**Selecting from crystals that contain cobalt by Fermi velocity**

We search 14 crystals that contain cobalt for a Fermi velocity of 2.33 ×10⁵ m/s, within 0.04 ×10⁵ m/s, with one AM05 calculation in VASP per candidate. All crystal structures were relaxed beforehand with PBEsol. The table gives the known mean atomic mass of each candidate.

| candidate | mean atomic mass (u) |
|---|---|
| CoNi (CsCl type) | 59 |
| CoNiRu2 (P3m1) | 80 |
| CoPd (CsCl type) | 83 |
| Co3Cu (I4/mmm) | 60 |
| CoNi2Si (Heusler) | 51 |
| TiCo3 (Cu3Au type) | 56 |
| CoCu (NiAs type) | 61 |
| LaNbCoAu (Amm2) | 122 |
| Fe2CoNi (P3m1) | 57 |
| CoNiPd2 (P3m1) | 83 |
| CoCu (CsCl type) | 61 |
| FeCoNiPd (P2/m) | 70 |
| FeCo (R-3m) | 57 |
| LaZrCoAu (Amm2) | 122 |

Since earlier results for crystals that contain cobalt show that a higher mean atomic mass mostly goes with a higher Fermi velocity, the choice follows this trend. The first candidate, Fe2CoNi, gives 2.10 ×10⁵ m/s. Since the result is too low, we turn to a higher mean atomic mass and take FeCoNiPd (70 u). It gives 3.14 ×10⁵ m/s. A straight line through the last two points gives a mean atomic mass of about 60 u. We take Co3Cu, whose mean atomic mass of 60 u is nearest among those left, and obtain 2.35 ×10⁵ m/s. The search therefore ends here, with this crystal as the one sought.